Screening of point defects in crystals that contain tin for maximum gap near the Fermi level

For 14 point defects in crystals that contain tin, the question is which one reaches a maximum gap near the Fermi level of 1.11 eV within 0.05 eV. One candidate after another is calculated with PBEsol, using CP2K 2026.2. The following table lists the distance to the site's neighbours of each candidate, known from earlier calculations.

| candidate | crystal structure | defect | mean distance to neighbours (Å) |
|---|---|---|---|
| Cd2SnO4 | Imma | Sb-doped, cell of 28 atoms | 2.22 |
| TiNiSn | I-4m2 | 25% Nb, +0.75% biaxial strain in the (001) plane | 2.57 |
| SnC | P6_3mc | 16.7% Ga | 2.11 |
| GeSnO4 | Cmmm | 12.5% Ta | 1.99 |
| Si3SnO8 | Immm | 8.33% Ga | 1.97 |
| Sn2Pb4Te5Se | P3m1 | Ag-doped, cell of 36 atoms | 3.06 |
| Si2Sn | F222 | 10% Bi, +1.6% biaxial strain in the (110) plane | 2.71 |
| SnS2 | Fd-3m | Br-doped, cell of 24 atoms | 2.93 |
| SnTe | rock salt | 12.5% S | 3.07 |
| Si5SnC6 | P3m1 | 5% Ga | 2.02 |
| ZrSiGeSnO8 | Pm | 12.5% N | 2.02 |
| Si4Ge5Sn | Cm | Sb-doped, cell of 30 atoms | 2.69 |
| Si7Sn | P-4m2 | 7.14% Ga | 2.41 |
| SnSiO4 | P2_1 | 12.5% F | 1.80 |

Guided by earlier results for point defects in crystals that contain tin, in which a larger distance to the site's neighbours mostly came with a smaller maximum gap near the Fermi level, the search picks its candidates accordingly. Calculation begins with Ag-doped Sn2Pb4Te5Se, which gives 0.33 eV. Because the last result is too low, TiNiSn with 25% Nb is chosen next for its smaller distance to the site's neighbours, 2.57 Å. It yields 0.57 eV. The value is below the target. Moving to a smaller distance to the site's neighbours, the search turns to Sb-doped Cd2SnO4 (2.22 Å), which gives 0.58 eV. This is too low, so a crystal with a smaller distance to the site's neighbours comes next: Si3SnO8 with 8.33% Ga, whose distance to the site's neighbours is 1.97 Å. It gives 2.99 eV. A linear estimate puts the target at a distance to the site's neighbours of about 2.17 Å. Of the remaining crystals, SnC with 16.7% Ga is nearest, at 2.11 Å, and it yields 1.10 eV. Since its value falls within the tolerance, this crystal is the one sought.